## Search over strain along [001] under uniaxial stress for a target volume per atom in NiPtGe2 (Pmn2_1)

This search looks for the strain along [001] under uniaxial stress at which NiPtGe2 (Pmn2_1) has a volume per atom of 15.60 Å³, within 0.01 Å³. Each run uses PET-OMat-S in UPET. Runs are available only at 0, +1, +2 and +3 %.

The first run, at +3 %, gives 15.68 Å³.

So far the result is too high. Because stretching a crystal usually gives it more volume, the search moved to +2 %. That run gave 15.60 Å³. This value lies close enough to the target of 15.60 Å³. The search is complete.